# Tuning the lattice parameter a of LiZnAuSn (F-43m) by pressure

The question is at which pressure the lattice parameter a of LiZnAuSn (F-43m) reaches 6.45 Å, within 0.01 Å. Calculations with r2SCAN in the unnamed code answer it. Runs are available only at 0, 1.5, 3, 4.5 and 6 GPa.

The first setting is 0 GPa. It gives 6.54 Å. The last result was too high. The next setting was chosen on the side indicated by a known effect. That effect is that pressure usually shortens the lattice parameters. With 1.5 GPa, the value is 6.50 Å. A straight line through the last two results meets the target near 3.4 GPa. The run at 3 GPa gives 6.46 Å. No further runs are needed. The tolerance is met.